### Which of the crystals that contain sulfur has the minimum direct gap we want?

Calculations with HSE06@PBE in GPAW are made one candidate at a time, to find which of 11 crystals that contain sulfur has a minimum direct gap of 3.4 eV, within 0.1 eV. Structural relaxation was done beforehand, with PBEsol.

Already on hand for all candidates is the mean atomic mass, given below.

\begin{tabular}{lrr}
\hline
candidate & structure & mean atomic mass (u) \\
\hline
Pb2TeS & P3m1 & 144 \\
BaPS3 & P2\_1/c & 53 \\
GaBSO2 & Ima2 & 29 \\
Pt4Se3S5 & Cm & 98 \\
Ba3SrTaNbS9 & P3m1 & 71 \\
ZnCd5SeS5 & P3m1 & 72 \\
InCd2AgS4 & Pmn2\_1 & 72 \\
ZnBeTeS & Cm & 59 \\
Y2AsPS8 & I-4m2 & 45 \\
Zn4TeS3 & P3m1 & 61 \\
Mg5Cd3S8 & P222 & 45 \\
\hline
\end{tabular}

Among crystals that contain sulfur, a higher mean atomic mass has mostly gone together with a smaller minimum direct gap in earlier results, and that pattern guides the search. First up is ZnCd5SeS5, with a result of 1.7 eV. To bring the value up, a crystal with a lower mean atomic mass is chosen: GaBSO2, at 29 u. It gives 3.4 eV. That matches the target of 3.4 eV, so this crystal is the one sought.